At what strain along [0001] under uniaxial stress does the volume per atom of LuYAl2O6 (P-3m1) come to 11.53 Å³, within 0.01 Å³? To find out, calculations were run with MACE-MPA-0+D3(BJ) in MACE. Calculations are available only at the settings 0, +1.2, +2.4 and +3.6 %.

The search begins at 0 %, where the result is 11.51 Å³. It is established that stretching a crystal usually gives it more volume. Since the value so far is too low, the search moved to +1.2 %, where the calculation gave 11.54 Å³. This is close enough to the target of 11.53 Å³, and the search stops.